For ZnAl2P2I2 (R3m), the pressure is sought at which the volume per atom equals 24.7 Å³ to within 0.1 Å³. The calculations use rVV10 in the unnamed code. Runs can be carried out at the following settings only: 0, 1, 2, 3 and 4 GPa.

The initial run at 0 GPa gives a value of 27.5 Å³.

The value obtained is too high. Physically, pressure lowers the volume per atom. The search accordingly proceeds to 1 GPa, with a result of 26.6 Å³.

The last two runs, joined by a straight line, point to about 3.1 GPa. At 3 GPa, the nearest setting available, the result is 25.2 Å³.

A straight line through the last two runs reaches the target at about 3.7 GPa. The nearest setting available is 4 GPa, which gives 24.7 Å³.

The target is 24.7 Å³, and this result falls within the tolerance. The search ends after four runs.